This part of the report searches 12 crystals of four elements for one with a degree of spin polarisation near the Fermi level of 42.6 %, within 2.0 %, and the degree of spin polarisation near the Fermi level of each candidate is calculated in turn with LAK in VASP 6.6.1. Before these calculations, the structures of the crystals had been relaxed with a different method, PBE+D3(BJ). The table below lists the known mean atomic mass of all the candidates.

```
candidate          mean atomic mass (u)
Re2TeSeS2 (P3m1)                 107.19
VSbAs2Br2 (P-6m2)                 80.39
VBi2SbI2 (P-6m2)                 140.74
VSbAs2I2 (P-6m2)                  96.06
VMoSe2S2 (P3m1)                   61.49
TiAl2PbO6 (P-3m1)                 40.50
ReWTeS3 (P3m1)                    98.97
ScVTe2Se2 (P-6m2)                 84.84
TiReSe2S2 (P-6m2)                 76.02
TaReSe2S2 (P-6m2)                 98.20
ReMoTeS3 (P3m1)                   84.32
VMo2Se3S3 (P3m1)                  63.99
```

For crystals of four elements, earlier results indicate that a higher mean atomic mass usually goes together with a lower degree of spin polarisation near the Fermi level. This helped in deciding which candidate to try.

I started with TiReSe2S2, and its degree of spin polarisation near the Fermi level comes out as 96.6 %. Since the result is too high, I chose a crystal with a higher mean atomic mass next, namely VBi2SbI2 (140.74 u), and it gives 24.8 %. Since the result is too low, I chose a crystal with a lower mean atomic mass next, namely Re2TeSeS2 (107.19 u), and it gives 26.1 %. The result is too low, which points to a lower mean atomic mass. The next candidate is therefore ScVTe2Se2, with a mean atomic mass of 84.84 u, and it gives 35.2 %. The value is below the target, so the search moves to a candidate with a lower mean atomic mass. This is VSbAs2Br2, whose mean atomic mass is 80.39 u, and it gives 43.2 %. This is close enough to the target of 42.6 %, so this crystal is the one that was sought, found after five runs.